Task: find the biaxial strain in the (100) plane at which the volume per atom of HfPtSe4 (C2/m) reaches 23.5 Å³ within 0.1 Å³, using PBE+D3(BJ) calculations in GPAW 26.7.0. The available settings are 0, +1.2, +2.4 and +3.6 %, and no others.

The run at 0 % comes out at 22.7 Å³. The value is too low. Since stretching a crystal usually gives it more volume, the next setting is +2.4 %, which gives 23.2 Å³. A straight line through the last two runs reaches the target near +3.8 %. The nearest available setting, +3.6 %, gives 23.5 Å³. This matches 23.5 Å³ within the tolerance. The search ends after three runs.